### Searching crystals of space group Fm-3m for a wanted value of volume per atom

Out of 9 crystals of space group Fm-3m, the aim was to find one with a volume per atom of 23.2 Å³, allowing 0.9 Å³. Candidates were calculated one after another with r2SCAN in VASP. The table below listed the candidates with their mean atomic mass, which was known before the search began.

```
candidate   mean atomic mass (u)
TiSnCl6                     47.4
TiSnBr6                     80.8
Ba2MgMoO6                   49.1
TiSnF6                      35.1
Na2PdF6                     29.6
Sr2TaAlO6                   47.9
Li3Au                       54.4
Ba2ZrTiS6                   60.6
Cs2CdHgBr6                 105.8
```

Among crystals of space group Fm-3m, earlier results showed that the volume per atom was mostly larger where the mean atomic mass was higher. The search followed this trend.

For the first candidate, Sr2TaAlO6, the calculation gave 11.8 Å³. The last value fell short of the target, so TiSnBr6, with its higher mean atomic mass of 80.8 u, was calculated next, giving 40.0 Å³. Treating the last two results as lying on a straight line suggested a mean atomic mass of about 61.2 u, so Ba2ZrTiS6, with 60.6 u, was calculated next, yielding 23.8 Å³. This crystal met the target within the tolerance, and the search ended after three runs.